The task is to find the biaxial strain in the (110) plane at which Hf3TiCN3 (P4mm) has a volume per atom of 11.235 Å³, within 0.030 Å³. For this, calculations are made with MACE-MPA-0 in MACE. Runs are restricted to a fixed set of settings, namely -2, -1, 0, +1 and +2 %.

To begin with, a calculation is made at 0 %. It gives 11.381 Å³. So far the result is too high. It is known that stretching a crystal usually gives it more volume. Accordingly, -1 % is tried next, and 11.222 Å³ is obtained. The difference from the target, 11.235 Å³, is now within the tolerance, so the search can be ended.